The pressure is to be found at which Rb2S (antifluorite) has a band gap of 2.133 eV, within 0.020 eV. Calculations are done with PBE in VASP. The available settings are limited to 0, 1.5, 3 and 6 GPa.

The first run is made at 0 GPa. Result: 1.961 eV. The result from the first run, made at one end of the settings, is too low. The search is thus confined to one side, and 1.5 GPa follows. The value obtained is 2.132 eV. With 2.132 eV at 1.5 GPa, the target of 2.133 eV is reached. Total: two runs.